**Screening of crystals that contain magnesium for a chosen band gap**

We seek, among 9 crystals that contain magnesium, a crystal whose band gap equals 2.449 eV to within 0.200 eV. Each candidate is computed in turn with mBJ in VASP 6.6.1. Prior to these calculations, the geometries were relaxed using LDA. The table below lists the known mean atomic mass of every candidate.

| candidate | mean atomic mass (u) |
|---|---|
| CaMgSi2O6 (C2/c) | 21.7 |
| MgZn2S3 (Imm2) | 41.9 |
| Mg4CdHgO6 (P2/m) | 42.2 |
| RbMgF3 (cubic perovskite) | 33.4 |
| MgTiO3 (I4/mcm) | 24.0 |
| MgSiO3 (C2/c) | 20.1 |
| MgZn2O3 (Imm2) | 33.8 |
| Mg4CdCuO6 (P2/m) | 30.8 |
| MgSiO3 (R-3) | 20.1 |

Within crystals that contain magnesium, previous results link a higher mean atomic mass mostly to a smaller band gap. The next candidate is chosen with this in mind.

The calculation for MgZn2S3 comes first and returns 4.261 eV. Next is Mg4CdHgO6, whose mean atomic mass of 42.2 u is higher. Its result is 2.505 eV. This identifies the crystal sought, which concludes the search.